Adjustment of pressure to set the Fermi velocity of ZrAgTeSe (R3m)

This section determines, by BLYP calculations in SIESTA 5.4.2, the pressure that brings the Fermi velocity of ZrAgTeSe (R3m) to 4.26 ×10⁵ m/s within 0.03 ×10⁵ m/s. All calculations use structures previously relaxed with PBEsol. The set of permitted settings is restricted to 0, 2, 4, 6 and 8 GPa.

Starting at 4 GPa, the result is 4.00 ×10⁵ m/s. Result below target, direction unknown. Second run at 2 GPa: 3.85 ×10⁵ m/s. Assuming a straight line through the last two results, the target lies near 7.5 GPa. The run is made at the closest available setting, 8 GPa, and gives 4.28 ×10⁵ m/s. The result lies within the tolerance, so the search ends here.